Calculations with PET-OMat-S in UPET are used to find the biaxial strain in the (0001) plane at which the mean nearest-neighbour distance of AlGa3O6 (R3) comes to 1.9198 Å, within 0.0030 Å. The available runs cover -1.5, 0, +1.5 and +3 % and nothing in between.

At +3 %, the first calculation yields 1.9607 Å.

The value so far is too high. Since stretching a crystal usually moves its atoms apart, the next setting to try is 0 %, which gives 1.9263 Å.

Since the last step helped but fell short, the next run is at −1.5 %, further in the same direction. It returns 1.9106 Å.

Between −1.5 % and 0 %, neighbours among the available settings, the results bracket the target of 1.9198 Å without either landing inside the tolerance. 0 % comes closest, at 1.9263 Å. Linear interpolation places the target at about −0.6 %.